Adjustment of biaxial strain in its plane to meet a minimum direct gap specification for GeSe (single layer)

To find the biaxial strain in its plane that brings the minimum direct gap of GeSe (single layer) to 0.81 eV (within 0.01 eV), a series of PBEsol calculations was run in VASP. Only the following settings can be checked: -0.8, 0, +0.8 and +1.6 %.

At 0 %, the starting point, the result is 0.89 eV. Since the value is too high and the direction is not yet known, a second run was made at +0.8 %. It gives 0.95 eV.

Drawing a straight line through the last two results puts the target near -1.07 %. At -0.8 %, the nearest setting available, the result is 0.81 eV. Since this is within tolerance, the search ends after three runs.